## Selecting a crystal with a prescribed formation energy from crystals that contain zirconium

Which of 12 crystals that contain zirconium has a formation energy of -0.52 eV/atom, within 0.10 eV/atom? The formation energy is calculated with PBEsol in GPAW 26.7.0 for one candidate at a time.

The mean atomic mass of each candidate is already known and is listed below.

| candidate | structure | mean atomic mass (u) |
|---|---|---|
| ZrHfSn2O8 | P422 | 53 |
| ZrHfV2O8 | P422 | 42 |
| ZrTi3S4O4 | Cm | 36 |
| Zr2HfS6 | P-3m1 | 61 |
| ZrHfTiSiO8 | I-4m2 | 39 |
| ZrHf3Si4 | Pmmm | 92 |
| Sr2ZrHfO6 | P4/mmm | 54 |
| Zr5Bi4 | P6_3/mcm | 144 |
| ZrHfCN | P3m1 | 74 |
| ZrHfN2 | P-3m1 | 74 |
| Zr2HfGeS8 | C222 | 58 |
| ZrSiGe | C2/c | 64 |

Within crystals that contain zirconium, earlier results link a higher mean atomic mass to a higher formation energy in most cases. The candidates are chosen accordingly.

Starting with ZrHfTiSiO8, the formation energy is found to be -3.21 eV/atom. To raise the value, the next candidate is ZrHf3Si4, with a higher mean atomic mass of 92 u. Its result is -0.56 eV/atom. This crystal matches the target -0.52 eV/atom, so the search stops here after two runs.